**Finding the strain along [100] under uniaxial stress that gives SiGeO4 (Cmmm) a chosen mean nearest-neighbour distance**

At which strain along [100] under uniaxial stress does the mean nearest-neighbour distance of SiGeO4 (Cmmm) reach 1.7971 Å, within 0.0020 Å? This section answers the question with PBEsol calculations in the unnamed plane-wave code. The set of allowed settings is limited to -2.4, -1.2, 0, +1.2 and +2.4 %.

We start at +2.4 %. This gives 1.8210 Å. To correct a value that is too high, we use the fact that stretching a crystal usually moves its atoms apart. This leads to +1.2 %, and the run gives 1.8145 Å. A linear estimate from the last two runs puts the target near −2.0 %. The nearest setting we can use is −2.4 %. It gives 1.7882 Å. From the last two runs, a linear estimate gives about −1.2 %. The run at −1.2 %, the nearest setting available, yields 1.7982 Å. Since this is close enough to 1.7971 Å, the search is complete.

For reference, the following table collects every run from this section in the order they were made.

```
strain (%)	mean nearest-neighbour distance (Å)
2.4	1.8210
1.2	1.8145
-2.4	1.7882
-1.2	1.7982
```